Among 14 crystals of four elements, the workflow searches for one with an elastic constant C33 of 126.0 GPa within 10.0 GPa. The elastic constant C33 is obtained from PBEsol calculations in VASP 6.6.1, one candidate at a time.

For each candidate, the mean nearest-neighbour distance is already known from previous calculations and is listed below.

```
candidate   structure  mean nearest-neighbour distance (Å)
CdSnPbSe3        P3m1                                2.916
NaLi2LaP2       P-3m1                                2.665
SrGaGeH          P3m1                                2.110
MgGaInSe4         R3m                                2.532
Ba3ZrSn2O9      P-3m1                                2.241
Lu2ScInN4       I-4m2                                2.286
AlGaSbAs          R3m                                2.508
TaNbTl2O6      P4/mmm                                2.183
SrHf2PbO6      P4/mmm                                2.216
Mg2TiGeO6          R3                                1.903
AlGaBiSb         P3m1                                2.690
CsTlICl          P4mm                                3.182
ScAlGa2N4       P-4m2                                1.955
Sr2HfNbO6      P4/mmm                                2.190
```

In earlier results for crystals of four elements, the elastic constant C33 mostly falls as the mean nearest-neighbour distance rises, so that a larger mean nearest-neighbour distance goes with a lower elastic constant C33. The candidates are chosen accordingly.

For the first candidate, CdSnPbSe3, the calculation gives 80.5 GPa.

Because the value is too low, the search turns to AlGaBiSb, which has a smaller mean nearest-neighbour distance (2.690 Å). The calculation gives 97.9 GPa.

The last two results, joined by a straight line, meet the target at a mean nearest-neighbour distance of about 2.325 Å. Of the remaining crystals, Lu2ScInN4 (2.286 Å) is closest. It gives 344.8 GPa.

By a straight line through the two latest results, the target lies near a mean nearest-neighbour distance of 2.644 Å. So next is NaLi2LaP2, at 2.665 Å: 83.4 GPa.

From the last two points, a straight line predicts a mean nearest-neighbour distance of roughly 2.603 Å. The nearest remaining crystal is MgGaInSe4, with 2.532 Å. It yields 60.8 GPa.

Contrary to the rule of thumb, MgGaInSe4 lies further from the target than the previous candidate. This shows that the mean nearest-neighbour distance is not the only factor, and the search goes on. Since the value is too low, a candidate with a smaller mean nearest-neighbour distance is chosen next. This is AlGaSbAs, whose mean nearest-neighbour distance is 2.508 Å, and its result is 121.0 GPa.

This value matches 126.0 GPa within the tolerance, so this crystal is the one that was looked for.